This search covers 11 crystals of four elements. The target effective hole mass is 0.33 mₑ, with a tolerance of 0.05 mₑ. One candidate at a time is calculated with PBEsol, using GPAW. The geometries come from an earlier relaxation with PBE, a separate method. The table below gives the band gap for each candidate. These values come from earlier calculations.

```
candidate    structure  band gap (eV)
MgHf2CdO6           R3            3.3
LaYTa2O8            P1            2.9
MgZnCd2Te4        Aem2            1.0
ScAl2GaN4         P4mm            0.7
ZrHfTi2S8           P1            0.5
Li3PSe2S2         Fmm2            1.8
Al2Ga3InP6          Cm            1.2
MgZn2HgTe4       P-4m2            0.6
AlGaInP3          P3m1            1.0
BaSrTi2O6         P4mm            1.8
Mg3CdTe2Se2       Cmm2            1.4
```

Earlier results for crystals of four elements help here. In them, band gap and effective hole mass mostly increase together. The choice of candidate follows from this.

The first candidate is MgZn2HgTe4. Its effective hole mass comes out at 0.16 mₑ. This result is too low. A crystal with a larger band gap is tried next. That is ScAl2GaN4, with a band gap of 0.7 eV. It gives 0.31 mₑ. This value is close enough to 0.33 mₑ. The search is complete after two runs.